### Picking out one of the crystals of space group Pm by its formation energy

Which of 13 crystals of space group Pm has a formation energy of -0.5835 eV/atom, within 0.0300 eV/atom? We calculate the formation energy with PBE+D3(BJ) in GPAW 26.7.0, one candidate at a time. The table lists the mean atomic mass of each candidate, which we already know.

```
candidate       mean atomic mass (u)
W3MoTeSe4S3                     98.9
TaWMo2Se3S5                     79.5
W4Se3S5                         94.4
Ti4Te2Se3S3                     65.0
Mo2Te3Se                       108.9
As4Se3SI4                       89.7
Zr2TeSe2S                       83.3
Nb2Mo2Te3Se5                    96.3
HfSnTe2S2                      102.8
Bi4Sb4Te6Se3S3                 121.1
Ta2Mo2Se3S5                     79.3
NbGaSe2S2                       64.1
ZrPtP2I2                       100.3
```

The choice follows a trend seen in earlier results for crystals of space group Pm. Those with a higher mean atomic mass mostly have a higher formation energy.

1. We begin the search with Zr2TeSe2S and obtain -1.3082 eV/atom.
2. Since the value lies below the target, we move to a higher mean atomic mass and take Bi4Sb4Te6Se3S3, at 121.1 u. It yields -0.2858 eV/atom.
3. A straight line through the last two results puts the target at a mean atomic mass of about 110.1 u. Of the candidates left, Mo2Te3Se comes nearest (108.9 u), and it gives -0.3305 eV/atom.
4. Since the value lies above the target, we move to a lower mean atomic mass and take W4Se3S5, at 94.4 u. It yields -0.8107 eV/atom.
5. The last two results, on a straight line, place the target at a mean atomic mass near 101.3 u. ZrPtP2I2 lies closest with 100.3 u and gives -0.5806 eV/atom.

With this crystal the search is complete after five runs, since it is the one we are looking for.